Crystals of space group I-4m2 that contain selenium screened for a target formation energy

The goal is a formation energy of -0.716 eV/atom, within 0.020 eV/atom, and the candidates are 9 crystals of space group I-4m2 that contain selenium. Calculations with PBE in Quantum ESPRESSO 7.5 are done for one candidate at a time. The table below lists the mean nearest-neighbour distance of every candidate, taken from earlier calculations.

```
candidate	mean nearest-neighbour distance (Å)
Zn5Se3S2	2.414
MgHg2Te2Se	2.777
CaZrAu2Se4	2.737
Hg5Se3S2	2.651
Cd5Se3S2	2.624
Cd5Te3Se2	2.774
Hg5Te3Se2	2.797
CdHg2Te2Se	2.804
ScGeSbTe2Se2	2.837
```

The selection is guided by a trend seen in earlier results for crystals of space group I-4m2 that contain selenium: a larger mean nearest-neighbour distance mostly comes with a higher formation energy.

A first calculation for CaZrAu2Se4 gives a formation energy of -0.781 eV/atom.

The result is below the target. We therefore move to a crystal with a larger mean nearest-neighbour distance, namely Hg5Te3Se2 (2.797 Å), which gives -0.156 eV/atom.

A straight line through the last two results puts the target at a mean nearest-neighbour distance of about 2.743 Å. Of the candidates left, Cd5Te3Se2 comes nearest, at 2.774 Å, and it gives -0.504 eV/atom.

After three runs, the search ends without a match. The results so far, together with the rule that guided the search, place the wanted crystal at a mean nearest-neighbour distance between 2.737 Å and 2.774 Å. None of the remaining candidates falls in that range. The closest result was that of CaZrAu2Se4, at -0.781 eV/atom.